The question was what thickness of a hydrogen-capped film with (311) faces brings the ionisation energy of Si (diamond) to 4.754 eV, give or take 0.020 eV. I searched for the answer with PBEsol in GPAW. I should mention that the geometries were relaxed beforehand with HSE06. Of all the settings, only 6.6, 9.8, 13.1 and 16.4 Å are open to me for runs.

Starting at 9.8 Å, I got a value of 4.885 eV. That is too high, and from one run I couldn't tell which way to go, so I tried 13.1 Å next. It gave 4.744 eV. This is close enough to 4.754 eV, and the search ended with that run.